Volume per atom of Hg4Te3Se (R3m) as a function of biaxial strain in the (0001) plane

At what biaxial strain in the (0001) plane is the volume per atom of Hg4Te3Se (R3m) equal to 32.21 Å³, within 0.08 Å³? Stillinger-Weber calculations in LAMMPS give the answer. The available settings are -4.5, -3, -1.5 and 0 %, and no others can be run.

The search starts at -3 %, with a result of 31.19 Å³. -1.5 % comes next, because stretching a crystal usually gives it more volume and the value so far is too low. It gives 31.72 Å³. A straight line through the last two runs reaches the target at about -0.1 %. The nearest available setting is 0 %, which gives 32.24 Å³. The result lies within the tolerance, so no further run is needed.